## Search for the biaxial strain in the (0001) plane that gives GaN (wurtzite) a target band gap

The question is at which biaxial strain in the (0001) plane the band gap of GaN (wurtzite) reaches 1.83 eV, within 0.01 eV. Calculations with PBEsol in VASP answer it. Only the settings 0, +0.8, +1.6 and +2.4 % are available for runs.

At +1.6 %, the first run gives 1.72 eV. The value is too low. A single run cannot show the direction. So a second run is made at +0.8 %, giving 1.83 eV. This matches the target of 1.83 eV closely enough. The search ends.